We search for the strain along [0001] under uniaxial stress at which the density of InCuO2 (P3m1) reaches 6.373 g/cm³ within 0.005 g/cm³, using PBEsol calculations in GPAW 26.7.0. The available settings are limited to 0, +1, +2 and +3 %.

The search begins at 0 %, which gives 6.403 g/cm³. The current value is too high. Since stretching a crystal usually lowers its density, the next run uses +2 % and gives 6.344 g/cm³. From a straight line through the two most recent runs, the target lies at roughly +1.0 %. At +1 %, the closest available setting, we find 6.374 g/cm³. This value is within the tolerance, which ends the search.